Finding the strain along [110] under uniaxial stress that gives HfCoNiSi2 (I-4m2) the wanted uniaxial stress

Goal: find the strain along [110] under uniaxial stress at which the uniaxial stress of HfCoNiSi2 (I-4m2) is 2.2 GPa, give or take 0.2 GPa. The calculations are done with PET-OMat-S in UPET 0.3.1. The available settings are -1, -0.5, +0.5 and +1 %, and no others can be run.

At −1 %, the first calculation gives −2.3 GPa. So far the result is too low. The physics helps here: more stretching needs more tensile stress. Following that, we go to −0.5 %, which gives −1.1 GPa.

The last two runs, joined by a straight line, point to about +0.88 %. So we take +1 %, the closest available setting, which gives 2.1 GPa. This falls inside the tolerance, so the search is finished.